This page tracks a search among 12 single layers that contain selenium. The goal is an electron affinity of 3.6 eV, give or take 0.1 eV. Candidates are calculated one by one with PBEsol in GPAW with local orbitals. Earlier calculations give the band gap of each candidate. The table below lists them.

| candidate | band gap (eV) |
|---|---|
| HfSn3Se8 | 0.199 |
| BiSbTeSe2 | 0.851 |
| In2Se3 | 1.301 |
| Sn2SeS | 0.964 |
| InSb2Se4Br | 1.183 |
| W3MoSe8 | 1.582 |
| Bi5SbSe9 | 0.694 |
| Sn3Se2S4 | 0.985 |
| Zr2Hf2Se3S5 | 0.452 |
| Sn2TeSe | 0.538 |
| ScSb2Se4Br | 1.010 |
| WSe2 | 1.695 |

Earlier results for single layers that contain selenium show a trend. Those with a larger band gap mostly have a smaller electron affinity. We use this to guide the choice. Candidate 1 is Bi5SbSe9. It gives 4.9 eV. The result is above the target. The next candidate should have a larger band gap. We take In2Se3, whose band gap is 1.301 eV, and get 4.0 eV. A straight line through the last two points hits the target near a band gap of 1.571 eV. The best remaining match is W3MoSe8, at 1.582 eV. Its result is 3.6 eV. This is the crystal the search was after. It took three runs to find it.